At which strain along [111] under uniaxial stress does the band gap of Si3As4 (P-43m) hit 0.45 eV, within 0.02 eV? We find out by running r2SCAN calculations in VASP 6.6.1. We can run the calculations at -4.5, -3, -1.5 and 0 % and at no other settings.

Our first run is at -4.5 %. It comes out at 0.42 eV. Run one was already at the end of the range, and the value was too low. That leaves one direction to go, so the next run used -1.5 %. Result: 0.59 eV. We now have the target bracketed by -4.5 % and -1.5 %. Next is -3 %, between them, giving 0.51 eV. This one does not converge on a setting. The target, 0.45 eV, lies between what -4.5 % and -3 % give, and both are outside the tolerance. -4.5 % comes closest with 0.42 eV. Linear interpolation suggests about -4.0 % would hit it.